The question is which of 12 crystals that contain lead has a transverse speed of sound of 1.626 km/s, within 0.070 km/s. We calculate the transverse speed of sound one candidate at a time, with SevenNet-0 in SevenNet.

Earlier calculations give the volume per atom of each candidate, as listed below.

| candidate | volume per atom (Å³) |
|---|---|
| Pb4Se3S (Pm-3m) | 29.328 |
| La4Sn3PbO4 (I4mm) | 23.990 |
| Pb3BPO3 (P6_3/mmc) | 18.599 |
| Cd3PbSe4 (R3m) | 32.081 |
| Sr3PbO4 (Pm-3m) | 17.845 |
| Zn5PbTe6 (P3m1) | 31.873 |
| Sr2TiPbO6 (P4/mmm) | 13.955 |
| Zr6SnPbO8F12 (F-43m) | 12.102 |
| SiPbO4 (F-43m) | 25.043 |
| Si3Ge4Pb (Amm2) | 24.593 |
| La2HfPbO6 (R-3) | 16.499 |
| PbSnS2 (P4/mmm) | 25.961 |

For crystals that contain lead, earlier results suggest that where the volume per atom is larger, the transverse speed of sound is mostly lower. That points us toward the next candidate.

First we calculate Zn5PbTe6 and obtain 1.360 km/s. Since the value is too low, we pick a candidate with a smaller volume per atom. That is Pb4Se3S, at 29.328 Å³, which yields 1.600 km/s. With this crystal the target of 1.626 km/s is met, and the search ends after two runs.